## Crystals of three elements: identification of a crystal with a specified elastic constant C12

Target: an elastic constant C12 of 52.18 GPa within 6.00 GPa, among 12 crystals of three elements. Each candidate was calculated individually with MACE-MPA-0 using MACE. The volume per atom of each candidate, taken from earlier calculations, is listed below.

```
candidate         structure  volume per atom (Å³)
HfZnO3                 R-3c                 12.06
Rb2PtBr6              Fm-3m                 35.76
Zr2TiS6               P-3m1                 17.82
InAuSb2               P-4m2                 32.91
ZrCr4N5                R-3m                  9.45
IrRuO4              P-42_1m                 11.03
MgZn3O4                P3m1                 12.35
GdGaO3     cubic perovskite                 11.47
Ni4P3S5                  R3                 14.60
TaAl2Ir               I-4m2                 15.35
Pt2IN                 P-4m2                 19.29
MnNi6Pd              P4/mmm                 11.78
```

Earlier results for crystals of three elements show that those with a larger volume per atom mostly have a lower elastic constant C12. This trend guided the choice of candidates. The search starts with InAuSb2, which gives 26.01 GPa. The value lies below the target. Pt2IN, whose volume per atom is smaller at 19.29 Å³, was calculated next and gives 30.73 GPa. Too low. Moving to a smaller volume per atom, the next candidate is Zr2TiS6 (17.82 Å³), which yields 54.99 GPa. For Zr2TiS6, the calculated value of 54.99 GPa meets the target, and the search ends after three runs.